We calculate the volume per atom of 15 crystals of four elements one after the other with MACE-MPA-0 in MACE, until a value lies within 0.9 Å³ of 9.9 Å³.

Already available is the mean atomic mass of every candidate, as shown below.

\begin{tabular}{lrr}
\hline
candidate & structure & mean atomic mass (u) \\
\hline
Sc2BiIO4 & P4/mmm & 61.2 \\
Ti4TaNb2Al9 & Pmmm & 50.1 \\
Ta2NiPtSi2 & P2\_1/m & 112.0 \\
Si2GeSnO8 & Cmmm & 31.3 \\
Ba2ZrVO6 & P4/mmm & 51.3 \\
Na4Tl2SeC & R-3m & 74.0 \\
Mg3CdTe3Se & Pmm2 & 80.9 \\
Sc3Ga2InN6 & Cm & 39.4 \\
NaLiB2O4 & C2 & 14.4 \\
BaZrAu2Se4 & Imm2 & 117.3 \\
Zn2BeHgTe4 & Pm & 106.3 \\
CoNi4Pd8Pt3 & R3m & 108.1 \\
HfW4CN4 & R3m & 98.2 \\
GaIn3Sb2As2 & P3m1 & 100.9 \\
ZrSiSnC & Pmn2\_1 & 62.5 \\
\hline
\end{tabular}

Earlier results show a trend for crystals of four elements. Those whose mean atomic mass is higher mostly have a larger volume per atom, and this guides the selection.

The search begins with CoNi4Pd8Pt3, which gives 14.2 Å³.

To bring the value down, GaIn3Sb2As2 is chosen for its lower mean atomic mass of 100.9 u. It yields 31.5 Å³.

The result for GaIn3Sb2As2 departs from the expected trend, which shows that the mean atomic mass is only a rough guide. The search proceeds. To bring the value down, NaLiB2O4 is chosen for its lower mean atomic mass of 14.4 u. It yields 8.2 Å³.

A straight line through the last two results puts the target at a mean atomic mass of about 20.7 u. Of the remaining crystals, Si2GeSnO8 comes nearest (31.3 u) and gives 9.5 Å³.

This value matches the target of 9.9 Å³ within the tolerance, so the search ends with this crystal.